## Strain along [100] under uniaxial stress as a means of adjusting the minimum direct gap of K2BiSbF12 (Cmmm)

We searched for the strain along [100] under uniaxial stress at which the minimum direct gap of K2BiSbF12 (Cmmm) equals 3.075 eV to within 0.008 eV. All runs used PBEsol as implemented in ABINIT. The calculations are limited to -1.5, 0, +1.5 and +3 %.

The starting point was 0 %, which gave 3.161 eV. The result exceeded the target. A second run at +3 % was needed to see which way to move, and it gave 3.227 eV. Reversing the direction, we ran next at -1.5 %, which gave 3.075 eV. This lies within the tolerance of the target value. No further runs are needed.

The table below lists all runs described above in the order in which they were performed.

```
strain (%)	minimum direct gap (eV)
0	3.161
3	3.227
-1.5	3.075
```